### Search for the thickness of a hydrogen-capped film with (001) faces that gives SiGe (Pmma) the wanted ionisation energy

Here the question is at what thickness of a hydrogen-capped film with (001) faces the ionisation energy of SiGe (Pmma) comes to 4.69 eV within 0.03 eV, and it is answered by LDA calculations run in Quantum ESPRESSO. At 5.5, 11, 16.5 and 22 Å, and at no other setting, runs could be performed.

At 11 Å, the initial value is 4.84 eV. To see which way to move from a value that is too high, the setting is changed to 22 Å, where the result is 4.61 eV. As 11 Å and 22 Å give results on either side of the target, the search continues at 16.5 Å, which lies between them. The value there is 4.69 eV. The result meets the target of 4.69 eV within the tolerance, which ends the search.